# Looking through crystals of four elements for a target formation energy

The goal here is to find, among 9 crystals of four elements, a crystal with a formation energy of −3.377 eV/atom, within 0.100 eV/atom. Each candidate is calculated separately with r2SCAN in VASP 6.6.1.

We start from the mean nearest-neighbour distance of each candidate, which earlier calculations have already provided:

| candidate | mean nearest-neighbour distance (Å) |
|---|---|
| Cd5HgSe2S4 (P3m1) | 2.57 |
| AlIn4As3N2 (Cm) | 2.29 |
| Ti3WSi2Ge2 (Pmm2) | 2.63 |
| Y2TaNbO8 (Immm) | 2.02 |
| GaB2Sb2As (Imm2) | 2.21 |
| Ba2NbPbO6 (P4/mmm) | 2.22 |
| YScAl2N4 (P4/mmm) | 2.14 |
| CsScHf2O6 (Amm2) | 2.11 |
| KHf2BiO6 (Amm2) | 2.13 |

In earlier results for crystals of four elements, the mean nearest-neighbour distance and the formation energy mostly rise together, so a larger mean nearest-neighbour distance points to a higher formation energy. This guides the choice. A first calculation for Ti3WSi2Ge2 gives −0.316 eV/atom. That is too high. Moving to a smaller mean nearest-neighbour distance, we take GaB2Sb2As, whose mean nearest-neighbour distance is 2.21 Å. Its result is 0.108 eV/atom. The result for GaB2Sb2As moved away from the target, against the rule of thumb. So the mean nearest-neighbour distance is not all that counts. The search goes on. Since the result is above the target, we look for a smaller mean nearest-neighbour distance. CsScHf2O6, at 2.11 Å, gives −3.373 eV/atom. Since this is close enough to −3.377 eV/atom, we have found the crystal and stop here after three runs.